Target bulk modulus among crystals that contain niobium

I look among 10 crystals that contain niobium for one with a bulk modulus of 191.77 GPa within 6.00 GPa, calculating each candidate in turn with PET-OMAD-S in UPET. The table gives the formation energy of each candidate, taken from earlier calculations.

| candidate | structure | formation energy (eV/atom) |
|---|---|---|
| TaNb3Sb4 | Pmm2 | -0.18 |
| ZrNbCN | P3m1 | -1.20 |
| NbMo3 | Cmmm | -0.04 |
| TiNbMo2 | P2/m | -0.08 |
| TiNbSi4 | Amm2 | -0.61 |
| Ta2NbC3 | Immm | -0.67 |
| Ta5NbC6 | P-3m1 | -0.68 |
| Ta5NbN3 | Cm | -1.08 |
| ScNbSi2Te8 | Cm | -0.37 |
| ZrNbWC3 | P3m1 | -0.52 |

Earlier results for crystals that contain niobium show that those with a higher formation energy mostly have a lower bulk modulus. I used this to choose among the candidates.

My first calculation is for TiNbSi4 and gives 143.77 GPa.

That is too low, so I take a crystal with a lower formation energy next: Ta5NbC6, with -0.68 eV/atom. It gives 300.81 GPa.

Too high, so next comes Ta2NbC3 with a higher formation energy of -0.67 eV/atom, giving 297.23 GPa.

The search ends here with no match. Judging by what I have computed and by the rule I followed, the formation energy should lie between -0.67 eV/atom and -0.61 eV/atom. Among the candidates I have not yet tried, none lies there. Of all the crystals I did compute, TiNbSi4 came closest, with 143.77 GPa.